Consider 12 crystals that contain gallium. Using PET-OMAD-S in UPET, we calculate the Young's modulus candidate by candidate until one reaches 210.57 GPa within 10.00 GPa. The table below lists, for each candidate, the formation energy obtained in earlier calculations.

```
candidate        structure  formation energy (eV/atom)
Y2Sc4AlGaN8           Cmmm                       -1.57
AlGaIn4As5P             Cm                       -0.24
Sc6AlGa3N10           Amm2                       -1.37
Ga7As3N4               R3m                       -0.15
Ga2In2SbAs3             Cm                       -0.18
Al2Ga2In4Sb3As5         Cm                       -0.18
AlGaInN3                Cc                       -0.70
Al2GaBiAs2            P3m1                       -0.15
GaIn3Bi2As2            R3m                       -0.04
ScAlGa4N6             P3m1                       -0.91
Ga2In4As3P3             Cm                       -0.23
Zn3Ga3Pt4             P2/m                       -0.53
```

Earlier results for crystals that contain gallium show that formation energy and Young's modulus mostly move in opposite directions, so that a higher formation energy tends to go with a smaller value of Young's modulus. We use this to guide the choice among the candidates. First we calculate Ga2In4As3P3 and obtain a Young's modulus of 78.43 GPa. Since the result is too low, we choose ScAlGa4N6, whose formation energy of -0.91 eV/atom is lower. The calculation gives 206.29 GPa. The result meets the condition, so this is the crystal sought, found after two runs.